PET-MAD-S 1.6 calculations in UPET are used to find the pressure at which NaAlBrN (R3m) has a lattice parameter a of 3.8650 Å, to within 0.0050 Å. The available settings are 0, 1, 2 and 3 GPa, and no runs can be made at other values.

Initial setting 2 GPa gives 3.8348 Å.

Current value: too low. It is known that pressure usually shortens the lattice parameters. This points to 1 GPa as the next setting, and it gives 3.8681 Å. This meets the target within the tolerance, and no further runs are needed.